Among 8 crystals of two elements, one is sought whose mean nearest-neighbour distance equals 1.1213 Å, to within 0.0400 Å. Candidates are calculated one after another with r2SCAN+D3(BJ), using the unnamed plane-wave code.

Each candidate's mean atomic mass has been determined previously and is shown below.

```
candidate,mean atomic mass (u)
TiO2 (P6_222),27
SiF4 (C2/c),21
W2N3 (P6_3/mmc),82
ZnSe (P6_222),72
In2S3 (Cmc2_1),65
CO (Pnma),14
V2Sn (I4/mmm),74
BiSe2 (C2/m),122
```

The choice of candidates rests on earlier findings for crystals of two elements, according to which their mean atomic masses and mean nearest-neighbour distances mostly increase together.

Starting with SiF4, the calculated mean nearest-neighbour distance amounts to 1.5609 Å. This result is too high, so a crystal with a lower mean atomic mass is taken next: CO, whose mean atomic mass is 14 u. It gives 1.1266 Å. This crystal is therefore the one sought, and the search concludes.